Selection of films with (010) faces by ionisation energy

For 9 films with (010) faces, the ionisation energy is calculated successively with PBE in CP2K until one is found with a value of 5.4 eV, within 0.1 eV. Prior to these calculations, the structures were relaxed with PBEsol. The band gaps of the candidates are known from previous calculations and are given below.

```
candidate         crystal structure    film  band gap (eV)
LuTaO4(010)                    P2/c  16.2 Å          4.128
Nb2O5(010)                     Pmmn  12.9 Å          1.155
HfO2(010)                    P2_1/c  10.4 Å          1.892
Ge4SnTe3Se2(010)                 Cm   6.2 Å          0.474
Mg2SnO4(010)                   Pbam   9.8 Å          2.967
HfSnO4(010)                  P2_1/m   3.4 Å          2.883
Al3Ga2P4N(010)                   Cm   3.7 Å          2.357
Ag2GeS3(010)                 Cmc2_1   3.5 Å          1.533
La2MgTiO6(010)               P2_1/c   5.6 Å          3.312
```

In films with (010) faces, a larger band gap has usually been associated with a higher ionisation energy. This observation, limited to films with (010) faces, guides the order in which candidates are examined.

The initial candidate, Ge4SnTe3Se2(010), gives a value of 4.6 eV.

As the result is too low, Ag2GeS3(010) is chosen next, its band gap of 1.533 eV being larger. It produces 5.4 eV.

The result matches the target of 5.4 eV, so this crystal is the one sought, found after two runs.